## Picking a crystal by its formation energy from among crystals of space group Cmmm

Among 10 crystals of space group Cmmm, I looked for a formation energy of −2.95 eV/atom to within 0.10 eV/atom, calculating one candidate at a time with PBE in CP2K 2026.2. The table below lists the volume per atom for every candidate, taken from earlier calculations.

```
candidate   volume per atom (Å³)
Ta2NbRuO8                   11.7
Zr3SiO8                     11.8
LaGa2Pd                     21.9
Cr2MoO9                     13.8
Hf3SiO8                     11.3
Nb3O8                       12.5
Zr2HfPb3O9                  14.7
VW3                         15.4
ZrSnS4                      23.9
TiNb                        17.6
```

For crystals of space group Cmmm, earlier results show a clear tendency: a larger volume per atom mostly comes with a higher formation energy. I let this guide the choice.

I began with VW3 and got −0.05 eV/atom.

That is too high, so next comes a crystal with a smaller volume per atom: Hf3SiO8, with 11.3 Å³. It gives −3.24 eV/atom.

A linear estimate points to a volume per atom of roughly 11.7 Å³. Among the remaining crystals, Ta2NbRuO8 is closest at 11.7 Å³, and its result is −2.33 eV/atom.

After three runs, the search ends without a match. Going by the results so far and the rule I used to steer the search, the crystal I was after should have a volume per atom between 11.3 Å³ and 11.7 Å³. Yet none of the candidates I had not tried falls in that range. The closest I came was Hf3SiO8, at −3.24 eV/atom.